Question: what strain along [0001] under uniaxial stress gives Si3N4 (P31c) a volume per atom of 10.601 Å³, within 0.009 Å³? The runs below use PBEsol as implemented in VASP. I can run calculations only at the following settings: -0.8, 0, +0.8 and +1.6 %.

At 0 %, the result is 10.532 Å³. The value so far is too low. Since stretching a crystal usually gives it more volume, I moved to +1.6 %, which gives 10.622 Å³. The results at 0 % and +1.6 % bracket the target. I try +0.8 % in between and get 10.577 Å³. The search ends without a match. Results for +0.8 % and +1.6 %, adjacent settings, fall on either side of 10.601 Å³, and both are outside the tolerance. +1.6 % comes closest at 10.622 Å³. Interpolating linearly between them, I estimate the target setting at about +1.23 %.